Target for HfO2 (fluorite): a mean nearest-neighbour distance of 2.189 Å, within 0.001 Å. I change the pressure and calculate each setting with SevenNet-l3i5 in SevenNet 0.13.0. For this, I am restricted to runs at 0, 3, 6 and 9 GPa.

Starting at 0 GPa, I get 2.198 Å.

Result is too high. From physics, pressure usually brings the atoms closer together. Next I ran 3 GPa, and it gave 2.189 Å.

That matches 2.189 Å within tolerance. Done.